The question addressed here is at which strain along [001] under uniaxial stress the transverse strain of Sr2NbAlO6 (P4/mmm) comes to 0.37 %, allowing a deviation of 0.05 %. Calculations with HSE06, run in VASP, are used to answer it. Runs can be carried out at -2, -1, +1 and +2 % and at no other settings.

The search begins at -1 %, where the result is 0.23 %.

The value so far was too low, and since a crystal that is stretched in one direction usually shrinks across it, the search moved to -2 %, which gave 0.47 %. No setting met the tolerance. -2 % and -1 % are neighbouring settings whose results lie on either side of the target of 0.37 %, but neither comes close enough. The closer of the two is -2 %, with 0.47 %, and a straight line between the two results reaches the target at about -1.6 %.